Crystals that contain silicon: selection by Young's modulus

The question addressed was which of 12 crystals that contain silicon would have a Young's modulus of 288.8 GPa with a tolerance of 10.0 GPa. Calculations with r2SCAN in VASP 6.6.1 were performed on one candidate at a time. Earlier calculations had already provided the mean nearest-neighbour distance for each candidate, as shown below.

```
candidate   structure  mean nearest-neighbour distance (Å)
Mg2SiSnAs4        I-4                               2.4572
Sr6SiGeO2      P4/mmm                               2.7317
Be2SiGeAs4        I-4                               2.2918
Si6GeSn            Cm                               2.3864
Ti2SiGeO8       I-4m2                               1.7286
ZrHfSiGeO8      I-4m2                               1.7573
MnSi        CsCl type                               2.3959
ZrPtSi           Pnma                               2.5793
SiSn2N4        spinel                               1.9234
HfWSi            P3m1                               2.5445
SiC3             Imm2                               1.6273
Co3IrSi4           R3                               2.3234
```

Among crystals that contain silicon, a larger mean nearest-neighbour distance had been found mostly to go with a lower Young's modulus in earlier results. The search made use of this trend.

Starting with ZrPtSi, the calculation gave 275.9 GPa. Being too low, the result led to the choice of HfWSi, a crystal with a smaller mean nearest-neighbour distance of 2.5445 Å, which yielded 94.7 GPa. Contrary to the rule of thumb, the calculation for HfWSi led away from the target. The mean nearest-neighbour distance was therefore not a complete guide. As the value fell short of the target, the next candidate was SiSn2N4, whose mean nearest-neighbour distance was smaller at 1.9234 Å. The result was 388.2 GPa. As the value exceeded the target, the next candidate was Co3IrSi4, whose mean nearest-neighbour distance was larger at 2.3234 Å. The result was 285.2 GPa. This crystal matched the target of 288.8 GPa, and the search ended after four runs.